Aim: find the pressure at which Mg5ZnO6 (Cmmm) has a lattice parameter b of 12.4021 Å, within 0.0100 Å. The runs use PBEsol in VASP. Only 0, 4, 8 and 12 GPa are on offer as run settings.

At 0 GPa the calculation returns 12.6658 Å. 4 GPa was chosen next because pressure usually shortens the lattice parameters and the last value was too high. It comes out at 12.5691 Å. On a straight line through the last two results, the target would lie at about 10.9 GPa. The nearest setting to hand is 12 GPa. It gives 12.4020 Å. This meets the target of 12.4021 Å to within the tolerance, and the search ends.

The runs above are tabulated here in the sequence they were done.

```
pressure (GPa)    b (Å)
0               12.6658
4               12.5691
12              12.4020
```